Using MACE-MPA-0 in MACE 0.3.16, we calculate the maximum zone-centre phonon frequency without LO shift of 9 crystals of three elements one by one until a value of 268 cm⁻¹, within 20 cm⁻¹, is found. The mean atomic mass of each candidate is already known and is listed in the table below.

```
candidate  structure  mean atomic mass (u)
Zr4ZnPt         C2/m                   104
Mn2CuPt        F-43m                    92
SnPb4Se5      I4/mmm                   134
Co3Cu2Ru        P3m1                    67
Ga2PN           P3m1                    46
NbAlO4        Pmn2_1                    31
Ir2Si2Ge      I4/mmm                   103
Hf3Ge3N8        R-3m                    62
Ta3Nb4P7        C2/m                    81
```

Among crystals of three elements, a higher mean atomic mass mostly goes with a lower maximum zone-centre phonon frequency without LO shift, as earlier results show. This tells us which candidates to try first.

The first candidate is NbAlO4. Its maximum zone-centre phonon frequency without LO shift is 988 cm⁻¹.

To bring the value down, the next candidate is Ir2Si2Ge, with a higher mean atomic mass, namely 103 u. Its result is 469 cm⁻¹.

A linear estimate based on the last two points places the target at a mean atomic mass of roughly 131 u. We therefore calculate SnPb4Se5, whose mean atomic mass of 134 u is closest, and obtain 162 cm⁻¹.

Too low. Following the rule of thumb, we move to a lower mean atomic mass and calculate Zr4ZnPt (104 u), which gives 209 cm⁻¹.

The outcome of this search is negative. Judging from the values already obtained and from the rule that guided the choice of candidates, the crystal sought would have a mean atomic mass somewhere between 103 u and 104 u. Among the candidates not yet tried, there is none in this range. The closest value we obtained was 209 cm⁻¹, for Zr4ZnPt.